Selecting from crystals that contain tin by maximum zone-centre phonon frequency without LO shift

Calculations with MACE-MPA-0 in MACE were made, one candidate at a time, to find which of 10 crystals that contain tin reached a maximum zone-centre phonon frequency without LO shift of 349.48 cm⁻¹, within 20.00 cm⁻¹.

The following table lists the known mean atomic mass of each candidate.

```
candidate         mean atomic mass (u)
GeSnS2 (R-3m)                    63.86
NaLaSn2O6 (Pmm2)                 49.53
NiSnBi2O6 (Cm)                   69.14
SiSn2C (P2_1/m)                  69.38
Ge3SnPb2 (I-4m2)                125.17
GaCuSn2O6 (R3)                   46.67
Ca2RuSnO6 (I4/m)                 39.59
Si3SnO8 (P-4)                    27.58
Ge2SnPb (P-4m2)                 117.79
CoPdSn2 (Pnnm)                  100.69
```

For crystals that contain tin, a higher mean atomic mass had mostly coincided with a lower maximum zone-centre phonon frequency without LO shift in earlier results, so candidates were selected with this in mind.

The search began with Ge3SnPb2, which gave 170.36 cm⁻¹. Since the result was too low, the next candidate was chosen with a lower mean atomic mass. This was CoPdSn2 (100.69 u), which gave 201.52 cm⁻¹. This was too low, so a crystal with a lower mean atomic mass was tried next: SiSn2C, with a mean atomic mass of 69.38 u. It gave 589.92 cm⁻¹. The search ended without a match. Based on the results and the rule that guided the search, the wanted crystal should have had a mean atomic mass between 69.38 u and 100.69 u, but none of the untried candidates fell in that range. The closest result was that of CoPdSn2, at 201.52 cm⁻¹.